We wish to determine the share of Si replaced by In for which CoPtSi2 (Pmc2_1) has a density of states near the Fermi level of 0.30 states/eV per atom, allowing a tolerance of 0.01 states/eV per atom. Each trial is a calculation with PBE, carried out in the unnamed code. Calculations are available only at the following settings: 0, 6.25, 12.5 and 25 %.

At 25 %, the initial run gives 0.49 states/eV per atom. The first run was made at the extreme setting, and the value obtained is too high. Only settings on one side remain, so 12.5 % is taken next. It gives 0.33 states/eV per atom. Since the last step moved toward the target without reaching it, we continue to 0 %, where the result is 0.26 states/eV per atom. From a linear estimate based on the last two runs, the target should be reached at about 7.1 %. The run at 6.25 %, the nearest possible setting, gives 0.30 states/eV per atom. This lies within the tolerance of the target, and the search ends here after four runs.